## The share of K replaced by Tl at which KCl (rock salt) attains a specified mean nearest-neighbour distance

For KCl (rock salt), the question is which share of K replaced by Tl yields a mean nearest-neighbour distance of 3.2203 Å, within 0.0010 Å. The answer is sought through SevenNet-l3i5 calculations performed with SevenNet. The runs were restricted to 0, 25, 50 and 100 %, and no other settings can be evaluated.

Starting at 100 %, the value obtained is 3.2593 Å. An extreme setting was used for the first run, and the resulting value exceeded the target. The remaining settings all lie on one side of it. Of these, 25 % came next and gave 3.2210 Å. The target is thereby reached within the tolerance, which ends the search after a total of two runs.